Searching crystals that contain gallium for a given effective hole mass

The question was which of 13 crystals that contain gallium has an effective hole mass of 0.432 mₑ, within 0.020 mₑ. I calculated the effective hole mass one candidate at a time with GLLB-SC in GPAW 26.7.0. For the geometries, I used structures relaxed with r2SCAN.

From calculations done before, the band gap of each candidate is as follows:

| candidate | band gap (eV) |
|---|---|
| Ga7BN8 (Pm) | 3.59 |
| MgGa2O4 (Imma) | 5.11 |
| GaAlAs2 (R3m) | 1.55 |
| AlGaIn2AsP3 (Amm2) | 1.52 |
| Ga7BP8 (Pm) | 1.75 |
| GaAlN2 (Pca2_1) | 4.75 |
| GaP (zinc blende) | 2.54 |
| Ga2HgS4 (Ama2) | 1.71 |
| Ga3Os (P4_2/mnm) | 1.17 |
| Ga2In2AsP3 (Amm2) | 1.28 |
| GaAgSe2 (I-42d) | 1.11 |
| GaAgSeS (I2_12_12_1) | 1.76 |
| Sc2GaN3 (I4/mmm) | 1.94 |

Earlier results for crystals that contain gallium show that those with a larger band gap mostly have a larger effective hole mass as well, so I used that to guide the choice. Starting with GaAgSe2, I got an effective hole mass of 0.237 mₑ. With the result too low, Sc2GaN3 came next because of its larger band gap (1.94 eV). It gave 0.433 mₑ. That puts it within the tolerance, so I stopped the search with this crystal.